Calculations with PBEsol in the unnamed code, one candidate at a time, are to find which of 10 crystals of space group Cmc2_1 that contain oxygen has a longitudinal speed of sound of 5.34 km/s within 0.10 km/s. The mean atomic mass of each candidate is already known and is listed below.

```json
[
  {"candidate": "Hf2N2O", "mean atomic mass (u)": 80.2},
  {"candidate": "YTaO4", "mean atomic mass (u)": 55.6},
  {"candidate": "Zn2GaNO2", "mean atomic mass (u)": 41.1},
  {"candidate": "LuTaO4", "mean atomic mass (u)": 70.0},
  {"candidate": "Ti2N2O", "mean atomic mass (u)": 27.9},
  {"candidate": "MgZrTiO5", "mean atomic mass (u)": 30.4},
  {"candidate": "Ge2As2O", "mean atomic mass (u)": 62.2},
  {"candidate": "LaTaO4", "mean atomic mass (u)": 64.0},
  {"candidate": "Ge2N2O", "mean atomic mass (u)": 37.9},
  {"candidate": "Si2N2O", "mean atomic mass (u)": 20.0}
]
```

Earlier results for crystals of space group Cmc2_1 that contain oxygen show that those with a higher mean atomic mass mostly have a lower longitudinal speed of sound. The choice of candidate follows this rule.

The search starts with Ti2N2O, which gives 7.01 km/s. Since the result lies above the target, the next candidate should have a higher mean atomic mass. The choice is Ge2N2O (37.9 u), giving 5.90 km/s. Drawn through the last two results, a straight line meets the target at a mean atomic mass of about 42.9 u. Nearest among those left is Zn2GaNO2, at 41.1 u. It yields 6.29 km/s. The rule of thumb fails for Zn2GaNO2, whose result moved away from the target, so more than the mean atomic mass is at work. The search goes on. Since the result is too high, YTaO4 is taken next, with its higher mean atomic mass of 55.6 u. It gives 5.36 km/s. This is the crystal in question, and no further candidates need be examined.